Problem: which of 16 crystals of space group P2_1/m has a band gap of 1.116 eV, within 0.100 eV? We calculate the band gap one candidate at a time, with LDA in GPAW. Before these calculations, all structures had been relaxed with rev-vdW-DF2. The following table lists the mean atomic mass of each candidate, which is known beforehand.

| candidate | mean atomic mass (u) |
|---|---|
| PbSeO3 | 67 |
| Ge4Sb3Br3 | 90 |
| PbCSNCl | 60 |
| MoSe2 | 85 |
| ZnSnO2 | 54 |
| GeSnTe2 | 112 |
| SrSnO2 | 60 |
| GeSnTeSe | 99 |
| Si4Sb3Br3 | 72 |
| W2SeS3 | 90 |
| CdSnO2 | 66 |
| SnPbO2 | 89 |
| Ge2TeSe | 88 |
| ReWS4 | 83 |
| Mo2SeS3 | 61 |
| ReWTe4 | 147 |

We can use a trend found in earlier results for crystals of space group P2_1/m. In these crystals, the band gap is mostly smaller where the mean atomic mass is higher. That guides our choice. We start with MoSe2. The calculation gives 0.000 eV. This is too low. So we choose a crystal with a lower mean atomic mass: ZnSnO2, with 54 u. It gives 1.086 eV. This is within the tolerance. So this crystal is the one we were looking for.